This section determines the biaxial strain in the (10-10) plane at which ZnGeO3 (R3c) has a strain normal to the plane of 1.614 %, within 0.100 %, using rigid-ion Morse in LAMMPS 22 Jul 2025. Only the following settings are available for the runs: -2, -1, +1 and +2 %.

A first run at +1 % results in -0.703 %.
So far the value is too low. Since a crystal that is stretched in a plane usually gets thinner across it, the next setting lies on the side that corrects this, and -2 % gives 1.550 %.
This lies within the tolerance, and the search ends here.